The aim of this part was to find the thickness of a film with (110) faces at which the mean nearest-neighbour distance of HfSiO4 (I4_1/amd) reached 1.7289 Å, within 0.0006 Å. To answer this, calculations were run with MACE-MPA-0 in MACE. For this question, the available settings were 4.7, 7, 9.3 and 11.6 Å, and each run used one of these values.

A first run was made at 9.3 Å. It gave 1.7252 Å. The value was below the target. Since one run could not show the direction, a second run was made at 4.7 Å, which gave 1.7369 Å. Since the target fell between the values at 4.7 Å and 9.3 Å, I chose 7 Å, which lies between them. This gave 1.7292 Å. As this was close enough to 1.7289 Å, the search was finished.